We seek, among 9 crystals that contain copper, a crystal with a minimum direct gap of 1.931 eV. A deviation of 0.100 eV is accepted. Each candidate is calculated separately with PBEsol0, using VASP. Each structure had first been relaxed with a different method, PBEsol.

We already know the mean atomic mass of all candidates. It is listed below.

| candidate | structure | mean atomic mass (u) |
|---|---|---|
| Cu2O | Pn-3m | 47.7 |
| Cu8SO3 | P-42m | 49.0 |
| MgCuHBr2 | P2/m | 49.7 |
| ScCuS2 | P3m1 | 43.2 |
| GaInCu2O4 | P-3m1 | 47.0 |
| AlGaCu2O4 | P-3m1 | 36.0 |
| GaCuW2O8 | P2 | 52.4 |
| GaCuSe2 | I-42d | 72.8 |
| AlCuCl4 | P-42c | 38.7 |

For crystals that contain copper, earlier results indicate that the mean atomic mass and the minimum direct gap tend to move in opposite directions. This informs which candidate to try. We begin with AlGaCu2O4. The result is 4.584 eV. The result lies above the target. We therefore turn to a crystal with a higher mean atomic mass: GaCuW2O8, at 52.4 u. Its value is 2.134 eV. Too high. We move to a higher mean atomic mass and select GaCuSe2, with 72.8 u. There the value is 1.905 eV. With this result the target is met. The search ends here.